This search covers 8 crystals of three elements and targets a minimum direct gap of 1.2 eV within 0.1 eV. The minimum direct gap is calculated for each candidate in turn, with HSE06 in VASP. The table below lists the mean nearest-neighbour distance for every candidate, taken from earlier calculations.

```
candidate	structure	mean nearest-neighbour distance (Å)
ZnSiN2	R-3m	1.98
CaAg2S2	P-3m1	2.68
MgHfN2	I4_1/amd	2.18
CsZnAs	P-6m2	2.92
Pb2Bi2O7	Fd-3m	2.21
AlBN2	R3m	1.64
Sn2Bi2O7	Fd-3m	2.13
Al5InSb6	P3m1	2.69
```

Since earlier results for crystals of three elements mostly pair a larger mean nearest-neighbour distance with a smaller minimum direct gap, we choose candidates accordingly.

We start with MgHfN2, which gives 1.8 eV. The value is above the target. The next candidate should have a larger mean nearest-neighbour distance. Pb2Bi2O7 has 2.21 Å, and it gives 3.2 eV. The result for Pb2Bi2O7 breaks the rule of thumb, a reminder that the mean nearest-neighbour distance is not the only factor. The search continues. To bring the value down, the search moves to a larger mean nearest-neighbour distance and takes Al5InSb6 (2.69 Å), which gives 1.2 eV. This is the crystal we were after, which completes the search.